Among 9 crystals that contain tellurium, we look for a band gap of 1.7 eV. Anything within 0.1 eV will do. The band gap comes from HSE06+D3(BJ) calculations in VASP, done for one candidate after another. A note on structures. These were relaxed with PBEsol before the calculations here.

Below is the known mean atomic mass of each candidate.

```
candidate      structure  mean atomic mass (u)
Hg3Te2S             P3m1                148.17
MgCd2HgTe4            Cm                120.01
CaCu2SiTe4         I-42m                 88.21
MgTe            wurtzite                 75.95
LiAgTe            P4/nmm                 80.80
Al2Ga2CdHgTe8         C2                109.09
ZnCd3Te4           P-43m                114.13
MgCdHg3Te5          Imm2                137.65
HgCdTe2             P3m1                142.05
```

We can use a trend seen in crystals that contain tellurium. Those with a higher mean atomic mass mostly have a smaller band gap.

The first candidate is Hg3Te2S. Its band gap comes out at 0.0 eV. To bring the value up, the next candidate has a lower mean atomic mass: Al2Ga2CdHgTe8 (109.09 u). The result is 1.9 eV. A linear estimate gives a mean atomic mass of about 113.20 u. We choose ZnCd3Te4, whose mean atomic mass of 114.13 u is the closest remaining. The calculation gives 1.7 eV. This crystal meets the target, 1.7 eV, and we stop after three runs.